Which of 12 crystals that contain gallium has a minimum direct gap of 2.307 eV, within 0.070 eV? We calculate the minimum direct gap one candidate at a time with PW91 in Quantum ESPRESSO. All structures come from a prior relaxation with PBE. We start from the mean atomic mass, already known for all candidates:

```
candidate           mean atomic mass (u)
GaAl3As4 (R3m)                     56.29
GaInO3 (R32)                       46.51
AlGaO3 (Cm)                        28.94
Al4GaIn2P7 (Imm2)                  44.58
ScAlGa2N4 (R3m)                    33.43
Ga3As2P (I-4m2)                    65.00
Y2Sc3Ga2N7 (Imm2)                  39.30
Al4GaIn2Sb7 (Imm2)                 89.97
Sc2AlGaIn2N6 (Pm)                  41.69
Ga7As2P5 (R3m)                     56.63
GaCuS2 (I-42d)                     49.35
GaInO3 (Cm)                        46.51
```

Earlier results for crystals that contain gallium suggest a rule of thumb. If the mean atomic mass is higher, the minimum direct gap is mostly smaller, and this steers the search.

We start with Al4GaIn2P7, which gives 1.384 eV. The result is too low. Next comes AlGaO3, whose mean atomic mass is lower at 28.94 u, and it yields 3.135 eV. A straight line through the last two results puts the target at a mean atomic mass of about 36.34 u. Of the crystals left, ScAlGa2N4 comes nearest, with 33.43 u. It gives 1.993 eV. No untried candidate lies in the range the search now points to. The results and the search rule call for a mean atomic mass between 28.94 u and 33.43 u. The closest we get is 1.993 eV, for ScAlGa2N4, so the search ends without a match.